### Locating, among crystals of two elements, a crystal of given longitudinal speed of sound

Among 10 crystals of two elements, I looked for one with a longitudinal speed of sound of 3.214 km/s within 0.100 km/s, calculating the longitudinal speed of sound with MACE-MPA-0 in MACE 0.3.16 for one candidate at a time. From earlier calculations, I compiled the volume per atom of all candidates, as listed below.

```
candidate   structure  volume per atom (Å³)
Ge7Sn           P-43m                24.681
Fe5Ni            Cmmm                11.796
Ge5Sn7           P3m1                30.173
FeCo7            Cmm2                11.033
CaGe2            R-3m                24.047
SnTe        rock salt                32.723
Al4Rh3             Cm                15.045
MgGa3      Cu3Au type                18.692
CoSi2        fluorite                12.966
CrNi3            Pmmn                11.122
```

I chose candidates using a trend seen in earlier results for crystals of two elements: those with a larger volume per atom mostly have a lower longitudinal speed of sound.

The search opened with CaGe2, which yielded 4.772 km/s. This is too high, so I turned to a crystal with a larger volume per atom: SnTe, whose volume per atom is 32.723 Å³. It gave 3.235 km/s. This crystal is therefore the one I was looking for.